For GeSb2Te4 (I-4m2), we want the pressure that gives a volume per atom of 32.04 Å³ within 0.07 Å³. Calculations with MACE-MPA-0 in MACE settle this. Only the settings 0, 0.5, 1 and 2 GPa are available for runs.

The first run, at 2 GPa, gives 30.64 Å³. Our value is too low. It is known that pressure lowers the volume per atom. Following that, we try 1 GPa and obtain 31.31 Å³. A linear estimate from the last two runs puts the target near -0.09 GPa. We run at 0 GPa, the closest setting available, and get 32.09 Å³. That is within the tolerance, which ends the search after three runs.